### Screening crystals that contain chlorine for a target minimum direct gap

The question is which of 10 crystals that contain chlorine has a minimum direct gap of 4.48 eV, to within 0.30 eV. Candidates are calculated one after the other with GLLB-SC in GPAW 26.7.0. The crystal structures were relaxed beforehand with PBE. The following table gives the known mean atomic mass of each candidate.

| candidate | structure | mean atomic mass (u) |
|---|---|---|
| Cs2SnICl5 | I4mm | 77 |
| LiInTl2Cl6 | P-3m1 | 74 |
| CsCu2Cl3 | Cmcm | 61 |
| Cs2InAgCl6 | Fm-3m | 70 |
| CsNaCl2 | R-3m | 57 |
| Na2LiBr2Cl | P3m1 | 41 |
| Cs2Sn2Br3Cl3 | P4mm | 85 |
| AlCl3 | R-3c | 33 |
| NaLiCl2O8 | Amm2 | 19 |
| Tl2SnCl6 | Fm-3m | 82 |

In crystals that contain chlorine, the minimum direct gap and the mean atomic mass have mostly varied in opposite directions in earlier results. The search relies on this tendency when choosing candidates. The first candidate is NaLiCl2O8. Its minimum direct gap comes out as 9.67 eV. This result is too high. A crystal with a higher mean atomic mass is taken next. This is CsCu2Cl3, with a mean atomic mass of 61 u, and it gives 4.70 eV. This crystal is therefore the one sought, and the search ends.